Selection of a crystal by density from crystals that contain copper

Calculations with r2SCAN in the unnamed code are made for one candidate at a time, to find which of 11 crystals that contain copper has a density of 7.43 g/cm³ within 0.10 g/cm³.

For every candidate, the mean atomic mass is already available, as listed below.

| candidate | mean atomic mass (u) |
|---|---|
| Cu4AuSn (F-43m) | 95 |
| ZrCu (CsCl type) | 77 |
| Cu3PS4 (Pmn2_1) | 44 |
| Al2NiCu5 (Pn-3m) | 54 |
| Cu2HgSnTeSeS2 (Cm) | 90 |
| Ni2Cu5 (C2/m) | 62 |
| Al6CuW (P4/mmm) | 51 |
| Cu2GeSnO6 (R3) | 41 |
| CuI (wurtzite) | 95 |
| ZrCuSi2 (P4/nmm) | 53 |
| Y4Cu4SeS3O4 (I4mm) | 53 |

Among crystals that contain copper, a higher density is mostly seen where the mean atomic mass is higher, according to earlier results. This guides the selection.

1. For Ni2Cu5, taken first, the density is found to be 9.31 g/cm³.
2. Since the target has been exceeded, Cu2GeSnO6 is chosen for its lower mean atomic mass of 41 u, and it gives 6.69 g/cm³.
3. From a linear estimate through the last two results, the target corresponds to a mean atomic mass of about 47 u. The closest remaining candidate is Cu3PS4, with 44 u, which yields 4.24 g/cm³.
4. Contrary to the rule of thumb, Cu3PS4 gives a value further from the target, which shows that the mean atomic mass is not the only factor. The search goes on. As the value is too low, Al2NiCu5 is calculated next, its mean atomic mass being higher at 54 u. The result is 7.53 g/cm³.

The target of 7.43 g/cm³ is met by Al2NiCu5, with 7.53 g/cm³, after four runs.